## Finding the biaxial strain in the (11-20) plane that gives TiVO3 (R-3) a chosen volume per atom

The task is to find the biaxial strain in the (11-20) plane at which TiVO3 (R-3) has a volume per atom of 10.464 Å³, give or take 0.020 Å³. We use PBE in Quantum ESPRESSO and try one setting after another. Only -1, 0, +1 and +2 % are available as settings for the runs, and any answer must be chosen from among them.

To get started, we calculate at 0 % and obtain 10.361 Å³.

Because the current value is too low, we need to push it the other way. Here a basic physical fact helps: stretching a crystal usually gives it more volume. Following it, we choose +2 % and obtain 10.566 Å³.

A linear estimate from the last two runs points to roughly +1.0 %. The nearest setting we can use is +1 %, which gives 10.464 Å³.

The result lies within the tolerance, which means the search is finished. Reaching 10.464 Å³ took three runs.